# Search over biaxial strain in the (001) plane for a target mean nearest-neighbour distance of ZrTi3O8 (Immm)

I wanted to find the biaxial strain in the (001) plane at which the mean nearest-neighbour distance of ZrTi3O8 (Immm) reaches 1.95 Å, within 0.01 Å, using r2SCAN calculations in VASP 6.6.1. Only the settings -1, 0, +1 and +2 % are open to me for calculations.

Starting point: 0 %, result 1.97 Å.

The last value was too high. Because stretching a crystal usually moves its atoms apart, I chose −1 % for the next run, and it gave 1.95 Å. The result lies within the tolerance of the target, so no further runs are needed.